Finding the biaxial strain in the (001) plane that gives RbZn4As3 (P4/mmm) a target mean nearest-neighbour distance

This search looks for the biaxial strain in the (001) plane that brings the mean nearest-neighbour distance of RbZn4As3 (P4/mmm) to 2.691 Å, to within 0.001 Å, using PET-OMat-S calculations in UPET 0.3.1. Calculations can be performed at -1.5, -0.75, 0, +0.75 and +1.5 % only.

The initial run is made at 0 % and gives 2.698 Å. The result is too high, and because stretching a crystal usually moves its atoms apart, the search moves to −0.75 %. This run gives 2.691 Å. The target of 2.691 Å is met within the tolerance after two runs.